### How the uniaxial stress of CoNi2Cu (R3m) responds to strain along [11-20] under uniaxial stress

The aim is to find the strain along [11-20] under uniaxial stress at which the uniaxial stress of CoNi2Cu (R3m) reaches −3.01 GPa, within 0.60 GPa. Calculations with PET-OMat-S in UPET answer this. Runs were possible only at the settings -2.4, -1.2, +1.2 and +2.4 %.

Run one is at −2.4 %, with a result of −6.64 GPa. The result so far is too low. It is known that more stretching needs more tensile stress. The next run therefore uses −1.2 %. It gives −3.10 GPa. This is close enough to the target value of −3.01 GPa. The search therefore ends.